### Searching crystals of two elements for a target bulk modulus

This search covered 11 crystals of two elements and sought a bulk modulus of 88 GPa, within 7 GPa. Each candidate was calculated individually with AM05 using VASP. Earlier calculations had provided the volume per atom for every candidate, as summarised in the following table.

<table>
<tr><th>candidate</th><th>structure</th><th>volume per atom (Å³)</th></tr>
<tr><td>ThNi2</td><td>cubic Laves</td><td>15.60</td></tr>
<tr><td>MnPt3</td><td>Cu3Au type</td><td>14.41</td></tr>
<tr><td>AlN</td><td>P6_3/mmc</td><td>9.76</td></tr>
<tr><td>CuPd</td><td>CsCl type</td><td>12.97</td></tr>
<tr><td>Na5Li3</td><td>Im-3m</td><td>30.55</td></tr>
<tr><td>ScRu</td><td>CsCl type</td><td>15.89</td></tr>
<tr><td>LaS</td><td>rock salt</td><td>24.48</td></tr>
<tr><td>LaB6</td><td>Pm-3m</td><td>10.06</td></tr>
<tr><td>Y2Se3</td><td>P-3m1</td><td>25.98</td></tr>
<tr><td>ZrNi3</td><td>Cu3Au type</td><td>12.59</td></tr>
<tr><td>RuGe</td><td>CsCl type</td><td>13.47</td></tr>
</table>

Among crystals of two elements, a larger volume per atom had mostly gone with a lower bulk modulus in earlier results, and this was used to select the next candidate. The first candidate was CuPd, with a calculated bulk modulus of 182 GPa. This result was too high, so a crystal with a larger volume per atom was taken next: LaS, with 24.48 Å³, gave 88 GPa. The search among crystals ended here, as this candidate matched the target within the tolerance.